# Which of the sheets that contain tantalum has the desired work function

This section searches 9 sheets that contain tantalum for one with a work function of 5.40 eV, to within 0.03 eV. Candidates are calculated one at a time with PBE+D3(BJ) in VASP. Earlier calculations give the mean nearest-neighbour distance for each candidate, as shown in the following table.

```
candidate          form  mean nearest-neighbour distance (Å)
HfTaSn2S8      2 layers                                 2.51
TaSn3Se8       2 layers                                 2.66
TaSnSe4        3 layers                                 2.61
LiTa2S4    single layer                                 2.47
Hf3TaSe7S  single layer                                 2.59
Ta2ReMoS8      2 layers                                 2.41
TaWSe4         2 layers                                 2.55
TaBiSe4        2 layers                                 2.63
TaWTe4     single layer                                 2.75
```

Earlier results suggest a useful rule for sheets that contain tantalum: where the mean nearest-neighbour distance is larger, the work function is mostly smaller. The search followed this rule in choosing candidates.

1. The search begins with TaSnSe4, for which the calculation gives 5.30 eV.
2. Since the result lies below the target, the next candidate should have a smaller mean nearest-neighbour distance. This is TaWSe4, with 2.55 Å, and its calculation gives 5.32 eV.
3. As this is below the target, the next candidate is HfTaSn2S8, whose mean nearest-neighbour distance of 2.51 Å is smaller. Its calculation yields 5.73 eV.

Within the three runs that were made, no crystal reached the target. The remaining window for the mean nearest-neighbour distance, bounded by 2.51 Å below and 2.55 Å above, follows from the results and from the rule that directed the search, and none of the untried candidates lies inside it. The nearest value obtained was that of TaWSe4, 5.32 eV.